To find the biaxial strain in the (111) plane at which CsHgF3 (cubic perovskite) attains a minimum optical phonon frequency of 41.65 cm⁻¹, within 0.80 cm⁻¹, we performed a series of PBEsol calculations with VASP. Since runs are possible only at -3.6, -2.4, -1.2 and 0 %, the answer is restricted to these values.

We began at −1.2 %, where the calculation yields 53.18 cm⁻¹. As this exceeds the target and the direction of the dependence was not yet known, we made a second run at −3.6 % and obtained 42.19 cm⁻¹. This value lies within the tolerance, so the search was complete after two runs.